Which thickness of a film with (101) faces gives FeSn2 (I4/mcm) the net spin moment per atom we want?

Using PBEsol in GPAW, I look for the thickness of a film with (101) faces at which the net spin moment per atom of FeSn2 (I4/mcm) equals 0.574 μB, within 0.008 μB. For this exercise, runs are possible at 4.1, 6.1, 8.1 and 10.2 Å only.

At 4.1 Å, the first result is 0.725 μB. Too high on the first run, at a setting that cannot be pushed further: so the remaining candidates all lie on one side. The next run uses 6.1 Å and gives 0.627 μB. The direction is right but the step was not large enough. I continue to 10.2 Å and obtain 0.572 μB. That meets the target: at 10.2 Å, the result is 0.572 μB, after three runs in total.